Uniaxial stress of Al2CoRu (P4/mmm) tuned by strain along [001] under uniaxial stress

The question was at which strain along [001] under uniaxial stress the uniaxial stress of Al2CoRu (P4/mmm) came to 6.693 GPa, within 0.800 GPa. This was answered by PBEsol calculations in the unnamed plane-wave code. Settings available for the runs: -3, -1.5, +1.5 and +3 %. Nothing in between could be run.

Started at -1.5 %. Result: -4.056 GPa. Since the value was too low and more stretching needs more tensile stress, the setting was moved to +1.5 %. That run gave 3.617 GPa. A linear estimate placed the target at about +2.7 %. The run was made at +3 % instead, as the nearest possible setting, and gave 6.794 GPa. That met the target within the tolerance. The search was closed after three runs.